Among 11 crystals of space group P-6m2, a crystal with a Fermi velocity of 8.5 ×10⁵ m/s within 0.2 ×10⁵ m/s is sought. The candidates are calculated one after another with PBE in Quantum ESPRESSO.

The following table lists the candidates together with their volume per atom, taken from earlier calculations.

```
candidate	volume per atom (Å³)
Mg2Bi	26.506
Ag2BiSb	25.335
AlPb3	28.757
InNi2Sb	17.604
TiWC2	12.032
Mn2SbAs	18.134
SrPbP	29.906
CoCuAg2	14.791
CoNi2Cu	11.118
InBC	12.483
LaCuAg	23.172
```

In earlier results for crystals of space group P-6m2, crystals with a larger volume per atom were mostly found to have a higher Fermi velocity, and this was taken into account in choosing the next candidate.

The first candidate is InBC, for which a Fermi velocity of 7.0 ×10⁵ m/s is obtained. To raise the result, a crystal with a larger volume per atom is selected: InNi2Sb (17.604 Å³). Its calculation yields 6.0 ×10⁵ m/s. The value for InNi2Sb does not follow the rule of thumb and lies further from the target. Other factors besides the volume per atom must therefore play a role, and the search goes on. To raise the result, a crystal with a larger volume per atom is selected: Mg2Bi (26.506 Å³). Its calculation yields 8.5 ×10⁵ m/s. The target of 8.5 ×10⁵ m/s is reached within the tolerance, and the search was completed after three runs with this crystal.